Finding the biaxial strain in the (0001) plane at which AlIn6Sb7 (R3) reaches a target mean nearest-neighbour distance

At which biaxial strain in the (0001) plane does the mean nearest-neighbour distance of AlIn6Sb7 (R3) reach 2.7944 Å, within 0.0030 Å? We answer this with PET-OMat-S calculations in UPET. The available settings are -3.6, -2.4, -1.2 and 0 %. Runs at any other setting are not possible.

The first run, at 0 %, gives 2.8109 Å.

The last run gives a value that is too high. The next setting follows from the fact that stretching a crystal usually moves its atoms apart. It is −1.2 %, and it gives 2.7934 Å.

That is within the tolerance, so the search stops here.

An interpolation between the runs puts exactly 2.7944 Å at about −1.13 %.